## Which biaxial strain in the (110) plane gives CdGeP2 (I-42d) the mean nearest-neighbour distance I want

I wanted the biaxial strain in the (110) plane at which CdGeP2 (I-42d) has a mean nearest-neighbour distance of 2.408 Å, to within 0.001 Å. To find it, I ran PBEsol in SIESTA. I have 0, +0.8, +1.6 and +2.4 % to choose from when setting up runs, and nothing in between.

I started at 0 %, which gives 2.398 Å. The result so far is too low. Since stretching a crystal usually moves its atoms apart, I moved to +0.8 %, which gives 2.403 Å.

A straight line through the last two runs reaches the target at about +1.60 %. The nearest setting available is +1.6 %, which gives 2.408 Å. The target of 2.408 Å is met within the tolerance, and the search stops.

I have put every run from the steps above into the following table, in the order they were made.

| strain (%) | mean nearest-neighbour distance (Å) |
|---|---|
| 0 | 2.398 |
| 0.8 | 2.403 |
| 1.6 | 2.408 |